The mean nearest-neighbour distance of CdCoO2 (R-3m) as a function of biaxial strain in the (11-20) plane

We seek the biaxial strain in the (11-20) plane for which the calculated mean nearest-neighbour distance of CdCoO2 (R-3m) equals 2.1077 Å within 0.0040 Å. All runs use PBEsol in the unnamed code. Calculations are available only at the following settings: -3.6, -2.4, -1.2 and 0 %.

The first run, at 0 %, gives 2.1712 Å. The value so far is too high. Since stretching a crystal usually moves its atoms apart, the next setting is -1.2 %, which gives 2.1392 Å. From a linear estimate based on the last two runs, the target should be reached at roughly -2.4 %. The nearest available setting is -2.4 %, so the next run is made there. It gives 2.1094 Å. Since this value is within the tolerance, no further run is needed. In total, the search took three runs.